LaYAl2O6 (I-42m): finding the strain along [100] under uniaxial stress that gives the wanted volume per atom

The task is to find the strain along [100] under uniaxial stress that brings the volume per atom of LaYAl2O6 (I-42m) to 10.84 Å³, within 0.01 Å³. Calculations with PBE in VASP answer it. At present the workflow accepts just the settings -1.6, -0.8, 0, +0.8 and +1.6 %.

We begin with a run at 0 %, which gives 10.74 Å³.

The result so far is too low. Since stretching a crystal usually gives it more volume, the search moves to +0.8 %, which gives 10.79 Å³.

Drawing a straight line through the last two results, we expect the target at about +1.60 %. The closest setting we can use is +1.6 %, which gives 10.84 Å³.

The result matches 10.84 Å³ within the tolerance, and the search stops after three runs.

We list the runs from this report in the table below, keeping the order in which they were made.

```
strain (%)  volume per atom (Å³)
0                          10.74
0.8                        10.79
1.6                        10.84
```